### Which of the crystals of space group Cmc2_1 has the volume per atom we are after?

Among 12 crystals of space group Cmc2_1, we calculate the volume per atom of one candidate at a time with PBE+U in VASP, looking for one within 0.3 Å³ of 34.0 Å³. The mean atomic mass of every candidate is already known:

```
candidate   mean atomic mass (u)
VCo2O5                      31.1
V2SnO5                      37.6
EuNiF4                      47.8
Cs2CoSiO4                   52.1
SrTa2Ni2O9                  50.8
Nb2FePbO7                   51.0
Lu3NiO6                     68.0
Fe2BiAsO6                   49.2
Cs2EuAs5                    99.0
Ni3HgOF6                    46.1
CaNb2Fe2O9                  34.4
SrMn4CrO7                   36.3
```

Among crystals of space group Cmc2_1, a higher mean atomic mass has mostly gone together with a larger volume per atom in earlier results. That helps decide which candidate to try.

The first candidate is Fe2BiAsO6, with a volume per atom of 13.9 Å³. The value lies below the target. A crystal with a higher mean atomic mass should help, so Cs2EuAs5 (99.0 u) is next, giving 34.0 Å³. That settles it: this crystal is the one we were after.